### Pressure required for a given density in RbBr (rock salt)

For RbBr (rock salt), the pressure is varied until the density comes to 3.882 g/cm³ within 0.040 g/cm³. Method: PBE+SOC, program: Quantum ESPRESSO 7.5. Calculations can be carried out at 0, 1, 2, 3 and 4 GPa and at no other settings.

A first run at 0 GPa gives 3.183 g/cm³. The value so far is too low. Since pressure raises the density, the next setting was taken on the side this indicates: 2 GPa, which gave 3.600 g/cm³. The linear estimate is about 3.4 GPa. Nearest setting: 3 GPa. Result: 3.757 g/cm³. The last two runs, joined by a straight line, put the target near 3.8 GPa. At 4 GPa, the nearest available setting, 3.896 g/cm³ is obtained. This is within the tolerance, and the search ends.